The question is at which biaxial strain in the (001) plane the band gap of ZrHfO4 (P-4m2) reaches 4.426 eV, within 0.010 eV. Calculations with TPSS in Quantum ESPRESSO provide the answer. All calculations start from geometries that had been relaxed with LDA. Calculations are available only at -1.5, -0.75, 0, +0.75 and +1.5 %, so the search is confined to these settings.

A first run at -0.75 % produces 4.461 eV.

Since the value exceeds the target and one run gives no indication of direction, the next calculation is placed at 0 %, yielding 4.432 eV.

That result falls within the tolerance, which brought the search to an end.